Finding the biaxial strain in its plane at which InS (single layer) reaches a given minimum direct gap

At which biaxial strain in its plane would the minimum direct gap of InS (single layer) come to 1.74 eV, within 0.03 eV? This was determined by PBE calculations in FLEUR MaX-R8.1. The crystal structures had been relaxed with PBEsol before these calculations. Calculations could be carried out only at 0, +0.8, +1.6 and +2.4 %.

At 0 %, the first run gave 2.11 eV. A value that was too high came from the first run, which had used the setting at the end of the range. The search therefore continued with +0.8 % on the only side left, and this run gave 1.96 eV. The last two runs, joined by a straight line, pointed to about +1.97 %. At +1.6 %, the closest available setting, the result was 1.82 eV. From the last two runs, a linear estimate placed the target near +2.06 %. The nearest available setting, +2.4 %, gave 1.69 eV. Between the neighbouring settings +1.6 % and +2.4 % the result crossed the target of 1.74 eV, but neither setting gave a value within the tolerance, so no setting was found. The closest was +2.4 % at 1.69 eV. On a straight line between the two results, the target was reached at about +2.09 %.